The biaxial strain in the (001) plane needed for a target density in In3Cu5O4 (C2)

Goal: find the biaxial strain in the (001) plane that brings the density of In3Cu5O4 (C2) to 6.266 g/cm³, give or take 0.007 g/cm³. Method: PBEsol, code: VASP. Only -2, -1, 0, +1 and +2 % are available as settings for a run.

We start at -1 % and get 6.252 g/cm³. The value so far is too low. Since stretching a crystal usually lowers its density, the next setting to try is -2 %, which gives 6.286 g/cm³. We stop here with no setting that works. The results for -2 % and -1 % lie on either side of 6.266 g/cm³, and these two settings are next to each other, so there is nothing in between to try. Neither is within the tolerance. The closest is -1 %, giving 6.252 g/cm³, and a straight line between the two results crosses the target at about -1.4 %.